The aim is to identify, among 13 crystals of space group R3m, a crystal whose bulk modulus is 57.1 GPa within 8.0 GPa. Candidates are calculated sequentially with PET-OMat-S, using UPET 0.3.1.

Earlier calculations give the following values of volume per atom for the candidates.

```
candidate     volume per atom (Å³)
Mg4SnTeSe4                  23.355
ZrHf6C4N3                   12.246
Zn2AuIrGe2                  18.498
VGa3O7                      12.476
CdPbTeSe                    29.311
ZrHf4CN4                    11.949
InNi2BiSb2                  22.147
Zn2AuPtGe2                  18.776
Co3Si2SeS                   13.246
Al4InSb5                    31.409
NaSc3HgSbAs3                29.076
TiCoRu3Si10                 15.017
HfFe2MoSb2                  17.811
```

For crystals of space group R3m, earlier results indicate that the bulk modulus is mostly lower where the volume per atom is larger. This trend is used to select the next candidate. The first candidate is NaSc3HgSbAs3, with a calculated bulk modulus of 42.6 GPa. The result is too low. The next candidate therefore has a smaller volume per atom: Mg4SnTeSe4, at 23.355 Å³, which gives 53.6 GPa. The result agrees with the target of 57.1 GPa within the tolerance, and this crystal is therefore the one that was sought.